Task: among 8 point defects in crystals that contain calcium, find one with a gap between filled and empty levels of 4.565 eV (tolerance 0.100 eV). Method: r2SCAN+rVV10, in the unnamed plane-wave code, one candidate per run.

Earlier calculations give the following values of change in volume per atom for the candidates.

```
candidate,crystal structure,defect,change in volume (%)
CaMo2PbO8,I-4,"V-doped, cell of 24 atoms",-4.7
CaWO4,I4_1/a,"Bi-doped, cell of 48 atoms",0.6
CaZnO2,P-4m2,"Sn-doped, cell of 32 atoms",4.0
Ca2Ga2O5,Ima2,"Al-doped, cell of 36 atoms",-1.1
Ca2SiO4,I4/mmm,"Se-doped, cell of 35 atoms",8.4
CaSc2O4,Cmcm,"Y-doped, cell of 42 atoms",-0.3
CaCO3,R-3c,"Cl-doped, cell of 40 atoms",4.1
CaHf2PbO6,Imm2,"Ag-doped, cell of 40 atoms",-0.4
```

In earlier results for point defects in crystals that contain calcium, the gap between filled and empty levels is mostly larger where the change in volume per atom is larger. This is used to select among the candidates.

The first candidate is V-doped CaMo2PbO8. Its gap between filled and empty levels: 0.000 eV.

Below the target, so the choice moves to a larger change in volume per atom. Sn-doped CaZnO2 (4.0 %) gives 0.543 eV.

Since the last result is too low, the next candidate has a larger change in volume per atom: Se-doped Ca2SiO4, at 8.4 %, giving 4.505 eV.

This meets the target of 4.565 eV, so the search ends with this crystal.